The task is to find, among 12 crystals that contain aluminium, one whose longitudinal speed of sound is 7.0 km/s within 0.1 km/s. Calculations use PBE in VASP 6.6.1, one crystal at a time. Known mean atomic masses of the candidates:

| candidate | structure | mean atomic mass (u) |
|---|---|---|
| AlGa2SbAs2 | I-4m2 | 73.0 |
| ScAl2InO6 | R3 | 31.0 |
| Al2In2SbAs2P | Pm | 73.3 |
| AlGaO3 | R32 | 28.9 |
| Al2In3Sb3As2 | Imm2 | 91.4 |
| AlInCu2O4 | P2/m | 41.6 |
| ScAl2InN4 | P-42m | 33.7 |
| AlGa2InO6 | R3 | 37.7 |
| Y2ScAlN4 | P2/m | 38.2 |
| Al3InSbAsP2 | Pmm2 | 56.8 |
| MgAl | R-3m | 25.6 |
| AlGa2As3 | P3m1 | 65.2 |

Guide for crystals that contain aluminium, from earlier results: a higher mean atomic mass mostly comes with a lower longitudinal speed of sound.

The first candidate is AlInCu2O4. Its longitudinal speed of sound comes out at 6.1 km/s. To bring the value up, AlGaO3 follows, whose mean atomic mass of 28.9 u is lower. Result: 8.4 km/s. A straight line through the last two results puts the target at a mean atomic mass of about 36.6 u. Of those left, AlGa2InO6 comes nearest (37.7 u) and gives 7.1 km/s. This crystal is the one looked for, found after three runs.